The goal is a band gap of 0.72 eV, within 0.10 eV. We test 12 crystals that contain oxygen one by one, using r2SCAN+D3(BJ) in VASP. Below, each candidate appears with its known mean atomic mass.

```
candidate    structure  mean atomic mass (u)
Bi2Sb2O3          R-3m                101.35
Bi2Te2O         P4/nmm                137.83
Cu2SO4            P2/c                 31.88
Cu2Bi2SeSO2       P4mm                 86.01
V2O5            P2_1/m                 25.98
MgSn3O4           P4mm                 55.55
In2CdSnO6        P-3m1                 55.68
TaNb2VO10           Pm                 41.26
NaNbSe2O7         Cmcm                 35.08
Ca2PbO4           Pbam                 50.19
CdSnO2          P4/nmm                 65.78
SiO2         CdI2 type                 20.03
```

In earlier results for crystals that contain oxygen, a smaller band gap mostly comes with a higher mean atomic mass. Candidates are chosen with this in mind.

1. The first candidate is MgSn3O4. Its band gap comes out at 1.16 eV.
2. Since the value is too high, we try CdSnO2. Its mean atomic mass of 65.78 u is higher. The result is 1.04 eV.
3. By a straight line through the last two points, the target lies near a mean atomic mass of 93.06 u. We take Cu2Bi2SeSO2, with 86.01 u, and obtain 0.75 eV.

This is the crystal sought. In total, three runs were made.